For AlP (wurtzite), the thickness of a film with (10-10) faces is sought at which the mean nearest-neighbour distance comes to 2.347 Å within 0.002 Å. The runs use PBE in the unnamed code. Calculations are available only at the following settings: 6.7, 10.1, 13.5 and 16.8 Å.

The first run, at 16.8 Å, gives 2.353 Å.

Because the first setting lay at the limit of the range and the value came out too high, only one side is left to search. The run at 10.1 Å gives 2.335 Å.

The target lies between the results at 10.1 Å and 16.8 Å, so the next run is at 13.5 Å. It gives 2.346 Å.

With this value inside the tolerance, the search is complete after three runs.